# A search among crystals of three elements for a crystal with a given minimum direct gap

Among 12 crystals of three elements, we seek one whose minimum direct gap equals 8.183 eV within 0.200 eV, evaluating the candidates one after another with PBE0 in VASP. All structures had previously been relaxed with PBE, a different method from the one used for the properties.

The mean atomic mass is already known for every candidate and is listed in the table below.

```
candidate	structure	mean atomic mass (u)
CsNbF6	R-3	42.5
NbFeSb	half-Heusler	90.2
Cd5Te3Se2	I-4m2	110.3
Si5PbC6	P3m1	35.0
Zn5SnS6	P3m1	53.2
MgZn2S3	P3m1	41.9
YAlO3	Pnma	32.8
RbIO4	F-43m	46.1
HfGeO4	Cmmm	52.5
Zn2TeS	P-4m2	72.6
RbBF4	P4/mbm	28.7
InCu7O4	P2/m	52.0
```

Earlier results for crystals of three elements show that those with a higher mean atomic mass mostly have a smaller minimum direct gap, and this guided the choice of candidates.

We begin with Zn5SnS6, which gives 2.226 eV. This is too low, so a crystal with a lower mean atomic mass comes next: RbBF4, whose mean atomic mass is 28.7 u. It gives 9.029 eV. The straight line through the last two points reaches the target at a mean atomic mass near 31.7 u, and YAlO3, whose mean atomic mass of 32.8 u is closest among those left, yields 8.248 eV. This crystal therefore meets the target of 8.183 eV, which completes the search after three runs.